## A target band gap among films that contain indium

The question is which of 14 films that contain indium has a band gap of 0.579 eV, to within 0.050 eV. Candidates are calculated one after the other with PBE in VASP 6.6.1.

For each candidate, earlier calculations provide the mean nearest-neighbour distance. They are summarised below.

| candidate | crystal structure | film | mean nearest-neighbour distance (Å) |
|---|---|---|---|
| AlInSbP(11-20) | P3m1 | 6.4 Å | 2.516 |
| In3P2N(110) | – | 13 Å, N at the surface | 2.380 |
| AlIn2AsP2(100) | Imm2 | 6.2 Å | 2.454 |
| In5As4P(100) | I-4m2 | 6.5 Å | 2.641 |
| ZnInNiSb(11-20) | P3m1 | 6.4 Å | 2.556 |
| InPbTe2(11-20) | R-3m | 4.5 Å | 3.015 |
| InBSbP(11-20) | P3m1 | 7.9 Å | 2.163 |
| AlInS3(10-10) | R-3 | 7.3 Å | 2.322 |
| InAg(100) | C2/m | 14.4 Å | 2.939 |
| Al3GaIn2N6(10-10) | P31m | 4.9 Å | 1.900 |
| Al2In3P5(001) | – | 14 Å, Al at the surface | 2.586 |
| AlGaInAs3(010) | Cm | 8.3 Å | 2.501 |
| InSb2P3(11-20) | P-6m2 | 7.0 Å | 2.519 |
| In5AsP4(100) | I-4m2 | 6.4 Å | 2.577 |

For films that contain indium, the band gap has mostly decreased as the mean nearest-neighbour distance increased in earlier results. The choice of the next candidate follows this pattern.

1. The first candidate is InBSbP(11-20). Its band gap comes out as 0.789 eV.
2. This result is too high. A crystal with a larger mean nearest-neighbour distance is taken next. This is AlInS3(10-10), with a mean nearest-neighbour distance of 2.322 Å, and it gives 1.476 eV.
3. The rule of thumb fails for AlInS3(10-10), whose result lies further from the target. Other factors besides the mean nearest-neighbour distance must play a role. The search proceeds. Since the result is too high, a candidate with a larger mean nearest-neighbour distance is chosen. InAg(100) has a mean nearest-neighbour distance of 2.939 Å and gives 0.000 eV.
4. A straight line through the last two results puts the target at a mean nearest-neighbour distance of about 2.697 Å. Of the remaining candidates, In5As4P(100) comes nearest, with 2.641 Å. It gives 0.549 eV.

This crystal meets the target of 0.579 eV within the tolerance. Four runs were needed in total.